Crystals that contain silicon selected by band gap

Among 13 crystals that contain silicon, one with a band gap of 1.405 eV within 0.090 eV is sought. Candidates are calculated one after another using WC in Quantum ESPRESSO 7.5. The crystal structures were relaxed beforehand with r2SCAN.

The table below lists the candidates together with their known mean atomic mass.

<table>
<tr><th>candidate</th><th>mean atomic mass (u)</th></tr>
<tr><td>ZrTiSi2 (Pmmm)</td><td>48.8</td></tr>
<tr><td>SiGe3O8 (P2/m)</td><td>31.2</td></tr>
<tr><td>MgCdSi2P4 (I-4)</td><td>39.6</td></tr>
<tr><td>Si5SnC6 (Cm)</td><td>27.6</td></tr>
<tr><td>Si3Ge5 (P-43m)</td><td>55.9</td></tr>
<tr><td>HfNb2NiSi4 (Pm)</td><td>66.9</td></tr>
<tr><td>SiC (zinc blende)</td><td>20.0</td></tr>
<tr><td>VW2Si4Ge2 (C2/m)</td><td>75.1</td></tr>
<tr><td>SnSiO4 (P321)</td><td>35.1</td></tr>
<tr><td>Si4Ge4SnC (R3m)</td><td>53.4</td></tr>
<tr><td>Zn3SiSe (P3m1)</td><td>60.6</td></tr>
<tr><td>MgZnSi2GeO8 (Cm)</td><td>26.7</td></tr>
<tr><td>NiIrSi2 (Pmn2_1)</td><td>76.8</td></tr>
</table>

For crystals that contain silicon, previous results show a smaller band gap in most cases where the mean atomic mass is higher. This relation directs the search. The initial calculation, for Zn3SiSe, yields 0.000 eV. The value lies below the target. The search therefore moves to SnSiO4, with a lower mean atomic mass of 35.1 u, and obtains 2.347 eV. A linear estimate from the last two results puts the target near a mean atomic mass of 45.3 u. The nearest remaining candidate is ZrTiSi2, at 48.8 u, which yields 0.000 eV. Following a straight line through the two most recent results leads to a mean atomic mass near 40.6 u. The next candidate is therefore MgCdSi2P4, at 39.6 u, giving 1.365 eV. With its result inside the tolerance, this crystal is the one sought, and no further candidates are examined.